Which of the crystals that contain germanium has the wanted band gap

Among 11 crystals that contain germanium, we search for a band gap of 0.67 eV, with a tolerance of 0.10 eV. The band gap is calculated for one candidate after another, with r2SCAN in VASP. The mean atomic mass of each candidate is already known. It is listed below.

```
candidate   structure  mean atomic mass (u)
Si3Ge5Pb2          C2                  86.2
NiGe        CsCl type                  65.7
YNbSiGeO8       I-4m2                  34.2
Si6GeSnC6         R3m                  30.9
HfGe2N4            Pm                  54.3
ZrSi4GeN8         I-4                  27.7
MgAg2GeSe4       Ama2                  78.6
Zr2SiGeO8        C2/m                  34.3
MgCdGe2As4     P222_1                  72.7
Hf3GeO8          P2/m                  61.3
GeBi2Te2S2      I-4m2                 115.7
```

Among crystals that contain germanium, a higher mean atomic mass mostly goes with a smaller band gap. This is known from earlier results. It guided my choice. First we calculate GeBi2Te2S2. It gives 0.00 eV. The result is below the target. The next candidate should have a lower mean atomic mass. We choose MgAg2GeSe4, at 78.6 u. It gives 0.00 eV. That value is too low. We move to a lower mean atomic mass and take Hf3GeO8, whose mean atomic mass is 61.3 u. The result is 3.18 eV. The last two results give a linear estimate of about 75.0 u for the mean atomic mass. Among those left, MgCdGe2As4 is nearest, at 72.7 u. It gives 0.63 eV. This is within the tolerance. So this crystal is the one, found after four runs.